The aim was to identify the pressure at which Ir3Ru4 (P3m1) has a density of 17.30 g/cm³, within 0.03 g/cm³. To this end, PBEsol calculations were carried out with VASP 6.6.1. Runs can be performed only at the settings 0, 3, 6 and 12 GPa, and no intermediate values are accessible.

The search was started at 0 GPa, where 17.04 g/cm³ was found.

The value obtained so far was too low. Since pressure raises the density, the search moved to 6 GPa, which gave 17.31 g/cm³.

The deviation from the target of 17.30 g/cm³ is smaller than the tolerance, and the search was stopped at this point.

Exactly 17.30 g/cm³ would be reached at approximately 5.78 GPa, as estimated by interpolation between the runs.